We want to know at which thickness of a film with (110) faces the ionisation energy of ZnTe (zinc blende) comes to 5.494 eV, allowing a deviation of 0.010 eV. Calculations with LDA+U in VASP 6.6.1 give the answer. For the structure relaxation, PBEsol was used, which is not the method behind the values shown here. Calculations are available at 4.3, 6.4, 8.6 and 10.7 Å and at no other settings.

A first calculation at 4.3 Å yields 5.708 eV. The first run was made at an extreme setting, and the result was above the target. This leaves settings on one side only. We therefore try 8.6 Å next and obtain 5.530 eV. We are closer now, but not yet there. Going further in the same direction, to 10.7 Å, yields 5.493 eV. This meets the tolerance, and the search finishes.